The question was which of 10 crystals that contain strontium reaches an elastic constant C33 of 63 GPa within 10 GPa, and we answered it by calculating one candidate at a time with PBE in VASP. From earlier calculations, the candidates have the following values of volume per atom.

```
candidate  structure  volume per atom (Å³)
SrGeN2        P4/nmm                 14.40
Sr2ZrNbO6     P4/mmm                 13.97
SrLiN       P4_2/mmc                 18.29
SrGa2P2     P6_3/mmc                 22.90
KSrCl3        P4/mbm                 34.09
Ba2SrO3        P-3m1                 20.58
KSrBr3        P4/mbm                 39.96
Sr3Se2S        P-6m2                 30.27
Sr2ZrHfO6     P4/mmm                 14.36
SrZnAlSi2       P3m1                 22.59
```

Earlier results for crystals that contain strontium show that those with a larger volume per atom mostly have a lower elastic constant C33, which guides the choice among these candidates.

The first candidate is SrZnAlSi2, whose elastic constant C33 comes out as 91 GPa.

The value is above the target, and the next candidate therefore has a larger volume per atom. For SrGa2P2, with 22.90 Å³, the result is 117 GPa.

The outcome for SrGa2P2 runs against the rule of thumb, showing that the volume per atom does not account for everything. The search continued. Since the result is too high, we chose Sr3Se2S, whose volume per atom is larger at 30.27 Å³, and obtained 92 GPa.

The last two results, taken on a straight line, call for a volume per atom near 38.82 Å³, and the best match remaining, KSrBr3 with 39.96 Å³, gives 48 GPa.

A linear estimate from the last two results points to a volume per atom of about 36.66 Å³. Among those left, KSrCl3 (34.09 Å³) is closest, with a result of 59 GPa.

At 59 GPa, KSrCl3 meets the target, which completes the search.